### Search of crystals that contain sodium for a given volume per atom

Target: a volume per atom of 28.9 Å³ within 0.6 Å³, among 11 crystals that contain sodium. Each candidate is calculated in turn with PET-OMat-S+D3(BJ) in UPET.

The mean atomic mass of each candidate is already known:

| candidate | structure | mean atomic mass (u) |
|---|---|---|
| NaNdS2 | R-3m | 58 |
| NaNbN2 | R-3m | 36 |
| NaIn2AgSe4 | I-4 | 85 |
| Na2LaLuS4 | C2/m | 61 |
| Na3Cu5O4 | Cm | 38 |
| Na4Ag4Te2SeS | I4mm | 74 |
| Na3LiGe4 | Pnma | 46 |
| NaLaMg4As4 | P2/m | 56 |
| Na3VO4 | I-42m | 23 |
| NaInSe2 | I-42d | 74 |
| NaNbS2 | P6_3/mmc | 45 |

For crystals that contain sodium, earlier results link a higher mean atomic mass mostly to a larger volume per atom. The search uses this to choose candidates.

1. Starting with NaLaMg4As4 gives 23.3 Å³.
2. Too low, hence a higher mean atomic mass. Na4Ag4Te2SeS, at 74 u, gives 22.2 Å³.
3. The result for Na4Ag4Te2SeS moved away from the target, against the rule of thumb, so mean atomic mass is not all that counts. The search goes on. Since the value is too low, the search moves to a higher mean atomic mass: NaIn2AgSe4 (85 u), giving 28.9 Å³.

The result is within the tolerance, and this crystal is the one sought.